Searching crystals of space group C2/m for a chosen formation energy

Which of 11 crystals of space group C2/m has a formation energy of -2.360 eV/atom, within 0.080 eV/atom? To answer this, we calculate the formation energy with r2SCAN in VASP, one candidate at a time. The following table shows the mean nearest-neighbour distance of the candidates, as found in earlier calculations.

```
candidate  mean nearest-neighbour distance (Å)
TaNbRe2                                  2.742
ZnGe2O3                                  1.993
Sn3Te2Se                                 3.073
ZnSn2O3                                  2.107
LiAsSe2                                  2.483
ZrTaSi4                                  2.530
Al4CuRh                                  2.612
ZnPb2O3                                  2.103
Mg2Mn3O8                                 1.901
BiS2                                     2.423
LiTaO3                                   1.986
```

For crystals of space group C2/m, a larger mean nearest-neighbour distance has mostly gone together with a higher formation energy in earlier results. We use this to decide which candidate to try.

For the first candidate, Al4CuRh, the formation energy is -0.446 eV/atom. This is above the target. A smaller mean nearest-neighbour distance should help. Mg2Mn3O8 has a mean nearest-neighbour distance of 1.901 Å, and its result is -2.389 eV/atom. Since the result lies within the tolerance of the target, this is the crystal we were searching for.